At what strain along [010] under uniaxial stress does the volume per atom of Si4Ge3Sn3 (Imm2) come to 25.88 Å³, within 0.01 Å³? This is settled by calculations with PBE in Quantum ESPRESSO 7.5. Runs could be performed at -0.75, 0, +0.75 and +1.5 % and at no other settings.

Starting at +0.75 %, the result is 25.80 Å³.

The result is too low, and because stretching a crystal usually gives it more volume, the search moves to +1.5 %, where the value is 25.88 Å³. The result meets the target of 25.88 Å³ within the tolerance, so the search stops here.